This search covers 12 crystals that contain gallium. We seek a formation energy of -0.52 eV/atom within 0.03 eV/atom. Each candidate is calculated in turn with optB86b-vdW in VASP. Earlier calculations provide the following values of mean nearest-neighbour distance.

```
candidate           mean nearest-neighbour distance (Å)
GaNi5As (P4/mmm)                                  2.386
Hf2GaC (R-3m)                                     2.426
AlGa3P4 (P3m1)                                    2.369
V2GaC (R-3m)                                      2.185
ZnGa2Ni (P-3m1)                                   2.422
Li2GaIr (F-43m)                                   2.584
Ga3In3WO12 (R3)                                   1.957
Al2Ga2Sb2PN (P2)                                  2.223
AlGaIn2Sb4 (I-42m)                                2.729
Ga4TeSeS2 (P3m1)                                  2.450
GaHgTe2 (I4/mcm)                                  2.869
ZnGaCu2 (P4/mmm)                                  2.596
```

Earlier results for crystals that contain gallium show that a larger mean nearest-neighbour distance mostly goes with a higher formation energy. This guides the choice. The first candidate is Li2GaIr. Its formation energy comes out at -0.41 eV/atom. Since the value is too high, we try Ga4TeSeS2. Its mean nearest-neighbour distance of 2.450 Å is smaller. The result is -0.55 eV/atom. The result is close enough to -0.52 eV/atom, so this is the crystal looked for.